# Finding the strain along [010] under uniaxial stress that gives PtRu3 (Pmm2) a chosen volume per atom

This section searches for the strain along [010] under uniaxial stress that gives PtRu3 (Pmm2) a volume per atom of 13.77 Å³, within 0.01 Å³, using PBEsol in VASP. In this workflow the setting can take the values -0.8, 0, +0.8 and +1.6 % and nothing in between.

We start at 0 % and obtain 13.72 Å³. The current value is too low. Since stretching a crystal usually gives it more volume, the next setting has to lie on the side that corrects this, which is +0.8 %. It gives 13.77 Å³. That is close enough to 13.77 Å³ to fall within the tolerance, and the search stops after two runs.